# Heat capacity at 300 K of Al (fcc) as a function of pressure

At what pressure does the heat capacity at 300 K of Al (fcc) reach 23.04 J/(K·mol of atoms), within 0.06 J/(K·mol of atoms)? Calculations with PBEsol in Quantum ESPRESSO 7.5 are used to answer this. The available settings are limited to 0, 2.5, 5 and 10 GPa.

The search begins at 0 GPa, with a result of 23.79 J/(K·mol of atoms). With the extreme setting already giving too high a value, only settings in one direction are left to test. Next is 5 GPa, with a result of 23.07 J/(K·mol of atoms). The target value 23.04 J/(K·mol of atoms) is reached within the tolerance, which ends the search.